Choosing the strain along [11-20] under uniaxial stress for a target band gap in TiSi3C4 (P3m1)

This section looks for the strain along [11-20] under uniaxial stress that brings the band gap of TiSi3C4 (P3m1) to 1.02 eV within 0.01 eV. Each run is an LDA calculation in GPAW. Calculations are limited to this set: -4.5, -3, -1.5 and 0 %.

Our starting point is 0 %, with a result of 1.05 eV. The first run used the setting at one end of the range, and its result was already too high. That leaves only the settings on one side, so the next run uses −1.5 %, which gives 1.02 eV. The result lies within the tolerance, which completes the search.